Question: which of the 10 crystals of two elements has a minimum direct gap of 1.140 eV, within 0.100 eV? The minimum direct gap is calculated with PW91 in GPAW, one candidate at a time. All structures were first relaxed with r2SCAN.

Each candidate, with its mean atomic mass, which is already known:

```
candidate  structure  mean atomic mass (u)
WSe3          P4/ncc                105.19
Nb2O5         I4/mmm                 37.97
CaI2          rutile                 97.96
SiC         wurtzite                 20.05
Ru2Ge3         P-4c2                 84.01
SnO2          P6_222                 50.24
WO3           P4/ncc                 57.96
SiO2        fluorite                 20.03
SiO2        P4_12_12                 20.03
Mg3P2          Pn-3m                 26.97
```

Trend for crystals of two elements from earlier results: higher mean atomic mass, mostly smaller minimum direct gap. The candidates are chosen accordingly.

Run 1, Nb2O5: 0.835 eV. Since the last result is too low, the next candidate has a lower mean atomic mass: Mg3P2, at 26.97 u, giving 1.226 eV. The target is 1.140 eV, and this crystal meets it. Total: two runs.